Finding the strain along [111] under uniaxial stress that gives PbSe (rock salt) a chosen band gap

The question here is which strain along [111] under uniaxial stress brings the band gap of PbSe (rock salt) to 0.658 eV within 0.020 eV. It is answered with r2SCAN calculations in the unnamed plane-wave code. The choice is limited to -3.6, -2.4, -1.2 and 0 %, because runs were possible only at these settings.

At -2.4 %, the first calculation gives 0.429 eV. Too low so far, and with only one run the direction is not known. A second run at 0 % gives 0.665 eV. The result lies close enough to 0.658 eV to count as a match, and the search stopped here. By interpolation between the runs, exactly 0.658 eV corresponds to about -0.07 %.